## The maximum atomic spin moment of crystals that contain cadmium and how to select by it

Which of 9 crystals that contain cadmium has a maximum atomic spin moment of 3.54 μB, to within 0.10 μB? We calculate the maximum atomic spin moment for one candidate at a time, using r2SCAN in the unnamed code. From earlier calculations we have the volume per atom for each candidate. These values are shown below.

```
candidate          volume per atom (Å³)
MgCd3Co2O6 (P31m)                13.925
MgCd2CoO4 (Cm)                   13.926
MnAlCdAgO4 (I-4)                 13.554
Mn2CdReGe2 (Cccm)                17.811
MnCdTe2 (P-4m2)                  33.581
CrCdF6 (R-3)                     13.312
CdMoF6 (R-3)                     14.748
MgCd2CoO4 (P3m1)                 13.951
GdCd (CsCl type)                 26.550
```

Earlier results give a useful hint here. For crystals that contain cadmium, a larger volume per atom mostly goes together with a larger maximum atomic spin moment, so we can use the volume per atom of each candidate to guide the choice.

The first candidate is MgCd3Co2O6, and its maximum atomic spin moment comes out as 2.43 μB. This is too low, so we turn to a crystal with a larger volume per atom: Mn2CdReGe2, whose volume per atom is 17.811 Å³. It gives 3.59 μB. With this result the search ends, since the crystal matches the target of 3.54 μB.